Which of 12 crystals that contain vanadium has a maximum atomic spin moment of 2.57 μB, to within 0.10 μB, is determined by calculating one candidate after another with PBE+U in VASP. The following table lists the volume per atom of the candidates as determined in earlier calculations.

```
candidate    structure  volume per atom (Å³)
V2CdP4O14          P-1                  12.6
V2Cr3O8           P2_1                  11.4
VAl2O4F           P3_2                  12.0
VFeO3F          Cmc2_1                  11.2
VCoAgO4           Pnma                  12.4
V2CuAgO4            Cm                  12.5
Li4V3FeO8         C2/m                   9.4
VMnCoO4           C2/m                  12.2
Ba5V3Cr2O14         P1                  14.9
Rb2SrV2O7       I4/mmm                  14.1
Mg2Nb2V2O9       P-3c1                  11.5
VMn2FeO6           P-1                  10.5
```

In earlier results for crystals that contain vanadium, the volume per atom and the maximum atomic spin moment mostly change in opposite directions. This relation, limited to crystals that contain vanadium, served as a guide in the search.

For Rb2SrV2O7, the first candidate, the maximum atomic spin moment is calculated to be 0.00 μB.

A crystal with a smaller volume per atom is required because the result lies below the target. V2Cr3O8, with a volume per atom of 11.4 Å³, is calculated next and gives 3.01 μB.

Assuming a linear relation between the last two points, the target corresponds to a volume per atom of roughly 11.8 Å³. Among the candidates left, VAl2O4F is closest at 12.0 Å³, and it yields 1.92 μB.

A straight line through the last two results places the target at a volume per atom of about 11.6 Å³. Of the remaining candidates, Mg2Nb2V2O9 (11.5 Å³) comes closest and gives 2.59 μB.

As this value lies within the tolerance of the target, the search among the crystals was concluded with this candidate.